For GaInP2 (P3m1), the band gap should come to 2.29 eV, within 0.01 eV. Calculations with PBE0@PBE in GPAW determine the strain along [0001] under uniaxial stress needed. Each crystal structure had been relaxed with LDA beforehand. Calculations are available only at the following settings: -1.6, -0.8, 0, +0.8 and +1.6 %.

The first run, at 0 %, gives 2.17 eV.

The result falls short of the target. A second run at −1.6 %, needed to find the direction, yields 2.04 eV.

The linear estimate from the last two runs is about +1.48 %. We take +1.6 %, the nearest setting available, and obtain 2.30 eV.

This lies within the tolerance of the target, so the search ends after three runs.